Here's a search through 13 crystals of four elements for a minimum direct gap of 1.949 eV (tolerance 0.100 eV). Each minimum direct gap is an r2SCAN calculation in VASP, done one candidate at a time.

Known mean atomic mass for all candidates:

| candidate | mean atomic mass (u) |
|---|---|
| Ba2ZnB2O6 (R-3m) | 42 |
| NaInSnO4 (Pmc2_1) | 46 |
| HfSi4GeN8 (Pm) | 34 |
| TiSn3Se2S6 (C2) | 63 |
| Ba2TiSi2O8 (P4bm) | 39 |
| MgPb2TeSe2 (I4/mmm) | 121 |
| HfSi2PbO8 (Imm2) | 47 |
| WSiSn2O8 (R3m) | 48 |
| SnPbSeS (Amm2) | 109 |
| Sc3AlGaN5 (I4mm) | 30 |
| LuZrNO2 (Pmma) | 62 |
| ScGa2In3N6 (C2/m) | 51 |
| LaTaN2O (Fmmm) | 73 |

The earlier results for crystals of four elements point to a trend: a higher mean atomic mass mostly goes along with a smaller minimum direct gap. That's what guides the choice here. Starting with MgPb2TeSe2, the calculated minimum direct gap is 1.390 eV. Since the result is below the target, I picked a crystal with a lower mean atomic mass, SnPbSeS with 109 u, and got 1.109 eV. SnPbSeS went in the opposite direction to what the mean atomic mass suggested, so the mean atomic mass is only a rough guide. Since the result is below the target, I picked a crystal with a lower mean atomic mass, LaTaN2O with 73 u, and got 1.100 eV. LaTaN2O went in the opposite direction to what the mean atomic mass suggested, so the mean atomic mass is only a rough guide. Since the result is below the target, I picked a crystal with a lower mean atomic mass, ScGa2In3N6 with 51 u, and got 1.962 eV. It's within the tolerance, so this is the one. Total: four runs.